### Si3Sn (P3m1): finding the biaxial strain in the (0001) plane that gives a chosen density

For Si3Sn (P3m1) I wanted the biaxial strain in the (0001) plane at which the density reaches 3.644 g/cm³, within 0.010 g/cm³. I searched for it with r2SCAN calculations in GPAW 26.7.0. The available settings are -2, -1, 0, +1 and +2 %. No runs are possible between or beyond these values.

My first run was at 0 %. It gave 3.586 g/cm³. The value so far is too low. Since stretching a crystal usually lowers its density, I moved to -1 %, which gave 3.647 g/cm³.

Since this lies within the tolerance, no further runs were needed. The search took two runs in total. Between the runs, an interpolation puts the exact value of 3.644 g/cm³ at about -0.95 %.